## Adjusting the volume per atom of LaTiO3 (cubic perovskite) by biaxial strain in the (001) plane

At which biaxial strain in the (001) plane does LaTiO3 (cubic perovskite) have a volume per atom of 11.65 Å³, within 0.04 Å³? Calculations with WC in SIESTA provide the answer. Runs exist for -2.4, -1.2, 0, +1.2 and +2.4 % and for no other settings, so the question has to be answered on this grid.

The first run, at +2.4 %, gives 12.41 Å³. As stretching a crystal usually gives it more volume, and the present value is too high, the search moves towards +1.2 %. With this setting we obtain 12.21 Å³. A straight line through the last two runs reaches the target at about -2.2 %. The nearest setting available is -2.4 %, which gives 11.67 Å³. This is within the tolerance of the target, so the search ends here.